### Determination of the strain along [010] under uniaxial stress at which SrHf5 (P2/m) attains a given volume per atom

The question to be answered is at which strain along [010] under uniaxial stress the volume per atom of SrHf5 (P2/m) reaches 25.303 Å³, within 0.010 Å³. It is answered by calculations with r2SCAN in VASP. Calculations can be carried out at the following settings only: 0, +0.75, +1.5 and +2.25 %.

A starting value of 25.198 Å³ is obtained at 0 %.

The next setting is fixed by the observation that stretching a crystal usually gives it more volume. As the present value is too low, the run is made at +0.75 %. It gives 25.306 Å³.

This value is accepted, as it lies within the tolerance of the target.

If the results are interpolated, exactly 25.303 Å³ is expected at about +0.729 %.